## Finding the biaxial strain in the (001) plane at which VPd3 (I4/mmm) reaches a target density

The question here is at which biaxial strain in the (001) plane the density of VPd3 (I4/mmm) reaches 10.710 g/cm³, within 0.010 g/cm³. Calculations with MEAM in LAMMPS are used to answer it. Within this work, runs are possible at -2.4, -1.2, 0, +1.2 and +2.4 % and at no other settings.

The first run, at 0 %, gives 10.594 g/cm³. It is known that stretching a crystal usually lowers its density. With the present value too low, the next run therefore uses −1.2 %, which yields 10.650 g/cm³. From a straight line through the last two points, about −2.5 % should reach the target. Running at the nearest setting, −2.4 %, gives 10.707 g/cm³. Here the tolerance is met, and the search stops after three runs in total.